Here the question is which of 10 films with (110) faces that contain silicon reaches an ionisation energy of 3.98 eV, within 0.08 eV. The candidates are calculated with PBE in VASP, one at a time. For each candidate, the mean nearest-neighbour distance is known from earlier calculations:

\begin{tabular}{lrrr}
\hline
candidate & crystal structure & film & mean nearest-neighbour distance (Å) \\
\hline
SiSnC2(110) & I-42d & 10.1 Å & 1.94 \\
ZrSiO4(110) & F-43m & 11.7 Å & 1.68 \\
In2Si2O7(110) & C2/m & 5.2 Å & 1.74 \\
Y2Si2SO6(110) & – & 11 Å, S at the surface & 1.78 \\
SnSiO4(110) & I4\_1/amd & 9.3 Å & 1.74 \\
Si4SO7(110) & – & 12 Å, S at the surface & 1.80 \\
LiSi2N3(110) & Cmc2\_1 & 9.2 Å & 1.75 \\
Sc2Si2O7(110) & C2/m & 10.3 Å & 1.72 \\
Mg2Si(110) & – & 11 Å, Mg at the surface & 2.72 \\
Y2Si2O7(110) & C2/m & 5.4 Å & 1.75 \\
\hline
\end{tabular}

The choice is guided by earlier results for films with (110) faces that contain silicon. In these, a larger mean nearest-neighbour distance mostly comes with a lower ionisation energy.

We begin with In2Si2O7(110). Its ionisation energy comes out as 7.22 eV. This is too high, so a crystal with a larger mean nearest-neighbour distance comes next: Mg2Si(110), with 2.72 Å. It gives 3.96 eV. This matches the target within the tolerance, so this crystal is the one we were looking for.